At which biaxial strain in the (0001) plane does the minimum direct gap of AlInAs2 (R3m) reach 1.607 eV within 0.020 eV? Determined by calculations with PBE0@PBE in GPAW. Prior structure relaxation: PBE. Calculations can be run at -2.4, -1.2, 0, +1.2 and +2.4 % and at no other settings.

At 0 %: 1.673 eV. The result is too high, but a single run does not give the direction. At -2.4 %: 1.728 eV. A straight line through the last two results points to about +2.9 %. The nearest setting, +2.4 %, gives 1.392 eV. The runs at 0 % and +2.4 % bracket the target. Next, +1.2 % between them, giving 1.594 eV. The search is complete after four runs, as this result lies within tolerance. Exactly 1.607 eV lies at about +1.00 %, interpolated between runs.